The question in this section is which of 10 films that contain arsenic has an ionisation energy of 5.630 eV, to within 0.030 eV. The ionisation energy was calculated one candidate at a time with PBE in Quantum ESPRESSO. Earlier calculations give the band gap for every candidate, as shown in the following table.

```
candidate	crystal structure	film	band gap (eV)
Al2Ga2InAs5(11-20)	R3m	4.1 Å	1.7
In5AsP4(11-20)	R3m	8.5 Å	1.1
In5As2P3(100)	I-4m2	8.6 Å	1.0
Mg2Sn2SbAs3(11-20)	–	9 Å, Sb at the surface	0.4
Al3GaAs3P(11-20)	R3m	4.0 Å	1.9
GaCuAsCl(010)	Cc	3.9 Å	2.2
Al2AsP(11-20)	P3m1	11.9 Å	1.6
B3AsP2(110)	–	10 Å, As at the surface	0.5
BiAsO4(001)	I4_1/a	11.9 Å	2.4
Li2Zn2AsP(11-20)	R3m	8.3 Å	1.1
```

For films that contain arsenic, earlier results suggest that a larger band gap usually goes with a higher ionisation energy. This trend helped to decide which candidate to try next.

The calculation for B3AsP2(110), the first candidate, gives 5.229 eV.

As this is too low, a crystal with a larger band gap was needed, and In5As2P3(100), at 1.0 eV, gives 5.030 eV.

The rule of thumb does not work for In5As2P3(100), whose result moved away from the target. The band gap is evidently not the whole story, and the search goes on. Since the result is too low, I moved to Al2AsP(11-20), whose band gap is larger at 1.6 eV, and this gives 5.470 eV.

A linear estimate based on the last two results suggests a band gap of about 1.8 eV. Of the remaining crystals, Al3GaAs3P(11-20) (1.9 eV) lies nearest to this, and its result is 5.612 eV.

This meets the target: Al3GaAs3P(11-20) gives 5.612 eV, after four runs altogether.